I looked for a Debye temperature of 326 K, within 8 K, among 10 crystals of three elements. Each candidate was calculated in turn, using PET-OMat-S in UPET 0.3.1. These are the mean nearest-neighbour distances from earlier calculations, one per candidate.

| candidate | structure | mean nearest-neighbour distance (Å) |
|---|---|---|
| HfMoN2 | Imm2 | 2.215 |
| Cd3Ni3S4 | Pm | 2.309 |
| MnCoPd2 | C2/m | 2.666 |
| ScAlSb2 | P3m1 | 2.738 |
| Zn5HgTe6 | Pm | 2.689 |
| MgHg2S3 | Imm2 | 2.511 |
| CdBi2O6 | P-31m | 2.180 |
| Ni2PtSi | Pmm2 | 2.429 |
| Ga2SbAs | P-4m2 | 2.566 |
| Na2VF6 | P-31m | 1.987 |

Earlier results help here. For crystals of three elements, those with a larger mean nearest-neighbour distance mostly show a lower Debye temperature. So the mean nearest-neighbour distance guides the search.

Cd3Ni3S4 came first, with a result of 207 K. That is too low, so I picked a crystal with a smaller mean nearest-neighbour distance: Na2VF6, at 1.987 Å. It gave 388 K. Drawing a straight line through the last two points gives a mean nearest-neighbour distance of roughly 2.097 Å. CdBi2O6, at 2.180 Å, is the nearest one left. It gave 286 K. The search came up empty after three runs. For a target of 326 K, the results and the search rule say the mean nearest-neighbour distance should lie between 1.987 Å and 2.180 Å. No untried candidate does. CdBi2O6 was the closest, at 286 K.